# Locating the pressure at which VCoSe4 (Cmmm) attains a given lattice parameter c

For VCoSe4 (Cmmm), the pressure is sought at which the lattice parameter c equals 3.4400 Å to within 0.0050 Å. The calculations employ LDA and were run in VASP 6.6.1. Calculations can be carried out only at the following settings: 0, 2.5, 5, 7.5 and 10 GPa.

The initial run was made at 10 GPa and produced 3.3706 Å. It is established that pressure usually shortens the lattice parameters. Given that the value so far is too low, the next setting to examine is 5 GPa, and its result is 3.4142 Å. On a straight-line estimate through the last two results, the target lies at about 2.0 GPa. The next run was therefore made at 2.5 GPa, the nearest possible setting, and gave 3.4383 Å. The tolerance is met, and the search is accordingly closed.